# Locating a crystal with a specified change in volume per atom among point defects in crystals that contain oxygen

Among 14 point defects in crystals that contain oxygen, we look for one whose change in volume per atom lies within 0.2 % of 1.7 %. The calculations use GPAW 26.7.0 at the r2SCAN level, one candidate at a time.

Values of distance to the site's neighbours from earlier calculations are available for all candidates:

```
candidate,crystal structure,defect,mean distance to neighbours (Å)
GeSn3O8,Pmmm,"F-doped, cell of 24 atoms",2.166
TiVO3,R3c,25% Pb,2.498
SiO2,rutile,6.25% H,1.850
BaReO3,cubic perovskite,25% Bi,2.236
Si3SnO8,Cmmm,"Ge-doped, cell of 24 atoms",1.887
CuO,zinc blende,25% N,1.838
GaInCu2O4,Pnnm,12.5% Cl,2.506
Sr2TiTaO6,P4/mmm,25% Bi,2.824
TiGeO4,I4_1/a,"Nb-doped, cell of 24 atoms",2.102
ZrTaPb2O6,P4/mmm,16.7% N,2.074
Ba3HfTi2O9,Amm2,11.1% N,2.038
MgCr2O4,I4_1/amd,"Bi-doped, cell of 28 atoms",2.183
CsSbO3,cubic perovskite,25% Sn,2.142
HfGe3O8,Cmmm,12.5% N,1.971
```

In earlier results for point defects in crystals that contain oxygen, crystals whose distance to the site's neighbours is larger mostly have a change in volume per atom that is larger as well. This trend steers the search.

The search starts with BaReO3 with 25% Bi. Its change in volume per atom comes out at 9.6 %. Too high. The next choice is CuO with 25% N, whose distance to the site's neighbours of 1.838 Å is smaller, and it yields -1.7 %. From the last two results, a linear estimate places the target at about 1.958 Å in distance to the site's neighbours. Among those left, HfGe3O8 with 12.5% N is nearest, with 1.971 Å, and returns 1.7 %. The value is close enough to 1.7 %, so this is the crystal required.